Screening of crystals of space group Cm that contain arsenic for a given formation energy

Among 11 crystals of space group Cm that contain arsenic, we seek one with a formation energy of -0.19 eV/atom within 0.01 eV/atom. The calculations use PBEsol as implemented in VASP 6.6.1, one candidate at a time.

For each candidate, the mean nearest-neighbour distance is known from previous calculations. These values are shown below.

| candidate | mean nearest-neighbour distance (Å) |
|---|---|
| TaReAs3 | 2.5256 |
| In6Sb5As | 2.7616 |
| AlGa4BAs6 | 2.3243 |
| Al3In5Sb4As2P2 | 2.5535 |
| Al3Sb2As | 2.5487 |
| Al6SbAs3P2 | 2.4236 |
| Ca2AsP5 | 2.3936 |
| In6Sb2As3P | 2.7348 |
| Ga2In4Sb3As3 | 2.6249 |
| Ga5SbAs3P | 2.4328 |
| GaIn4BAs3P3 | 2.3250 |

Among crystals of space group Cm that contain arsenic, those with a larger mean nearest-neighbour distance mostly have a higher formation energy, according to earlier results. The search uses this trend. Our first candidate, Al3In5Sb4As2P2, yields -0.15 eV/atom. This exceeds the target. The next candidate has a smaller mean nearest-neighbour distance. We choose TaReAs3, with 2.5256 Å, which yields -0.25 eV/atom. By a linear estimate, the target corresponds to a mean nearest-neighbour distance of about 2.5423 Å. Al3Sb2As, at 2.5487 Å, is the nearest remaining choice. It yields -0.19 eV/atom. The target is met by Al3Sb2As, with -0.19 eV/atom. The search used three runs in total.